We sought the strain along [001] under uniaxial stress at which the volume per atom of Al3GaO6 (Cm) reaches 10.106 Å³, within 0.004 Å³, using PW91 calculations in SIESTA 5.4.2. Within this study, runs can be made at -0.8, 0, +0.8 and +1.6 % and at no other setting.

Starting from -0.8 %, we obtain 10.048 Å³.

At this stage the result was too low. It is known that stretching a crystal usually gives it more volume, so +0.8 % was chosen next, giving 10.108 Å³.

The result agrees with the target of 10.106 Å³ within the tolerance, so the search stopped here.

Exactly 10.106 Å³ would follow at approximately +0.747 %, as interpolated between the runs.